# Selecting from crystals that contain lead a crystal of given longitudinal speed of sound

Which of 15 crystals that contain lead has a longitudinal speed of sound of 3.160 km/s, within 0.060 km/s? Calculations with PET-OMAD-S in UPET 0.3.1 answer this, one candidate at a time. The table below gives the volume per atom of every candidate, taken from earlier calculations.

| candidate | structure | volume per atom (Å³) |
|---|---|---|
| CaMo2PbO8 | I-4 | 13.8 |
| Li7Pb2 | Cmmm | 18.1 |
| ZnWPb2O6 | Fm-3m | 12.7 |
| SnPb3Se4 | Pm-3m | 27.9 |
| Sc3AlPb | Pm-3m | 25.9 |
| GeSn4PbSe6 | C2/m | 25.9 |
| Ba3Ge7Pb2 | C2/m | 26.4 |
| WPb2 | P6_222 | 21.7 |
| SnPb2SeS2 | P-3m1 | 25.9 |
| CdPb2Te3 | P-3m1 | 31.1 |
| Pb3As2O8 | C2 | 15.3 |
| Ge4PbTe2Se3 | R3m | 24.7 |
| PbBi | P4/mmm | 30.2 |
| CdPbSe2 | P4/mmm | 25.5 |
| Ni3Pb2S2 | R-3m | 17.3 |

Earlier results for crystals that contain lead show that those with a larger volume per atom mostly have a lower longitudinal speed of sound. This guides the choice among the candidates. The search starts with CdPb2Te3, and the result is 2.854 km/s. Since the result falls short of the target, we turn to a smaller volume per atom and take SnPb3Se4, with 27.9 Å³, which gives 3.138 km/s. This meets the target 3.160 km/s within the tolerance, and the search among the crystals concludes after two runs.